Which share of Si replaced by Al gives HfTi3Si4 (Pm) the wanted lattice parameter b

The question was at which share of Si replaced by Al the lattice parameter b of HfTi3Si4 (Pm) reached 3.619 Å, within 0.004 Å. We answered it with PET-MAD-S 1.6 calculations in UPET 0.3.1. We could run the calculations at 0, 6.25, 12.5 and 25 % and at no other settings.

First we tried 12.5 %. That gave 3.668 Å.
The value lay above the target. One run could not tell us which way to move. At 25 %, we got 3.705 Å.
That moved away from the target. So the next run was at 6.25 %, on the other side. It gave 3.644 Å.
The result improved but did not reach the target. At 0 %, further along, we got 3.622 Å.
This was within the tolerance. The search stopped.